The objective was a bulk modulus of 168.07 GPa, within 6.00 GPa, from one of 14 crystals of space group Pmm2. Candidates were calculated one after another in UPET with PET-OMat-S.

The volume per atom of each candidate was already known from earlier calculations and is listed below.

| candidate | volume per atom (Å³) |
|---|---|
| GaInSbN | 22.1 |
| Ti2NbAl5 | 16.1 |
| Co2RhIr | 12.6 |
| Ta3Nb3Sb2 | 18.8 |
| VWN2 | 9.5 |
| Cu3Ag3Sn2 | 17.1 |
| Al6Co2NiCuPt2 | 13.1 |
| Nb3AlPtMo3 | 16.6 |
| Co2NiCu | 11.1 |
| ErZrHf2 | 24.2 |
| Al3Ni3Ru2 | 12.6 |
| ZnRuB4 | 9.2 |
| Ga5BSb5As | 26.8 |
| TaVMo2P4 | 14.6 |

The choice was guided by earlier results for crystals of space group Pmm2, among which a larger volume per atom mostly went with a lower bulk modulus.

Run one was done for Ga5BSb5As and gave 51.97 GPa. To bring the value up, a smaller volume per atom was needed. Ta3Nb3Sb2, at 18.8 Å³, was calculated and returned 167.08 GPa. This crystal matched the requirement, and the search ended after two runs.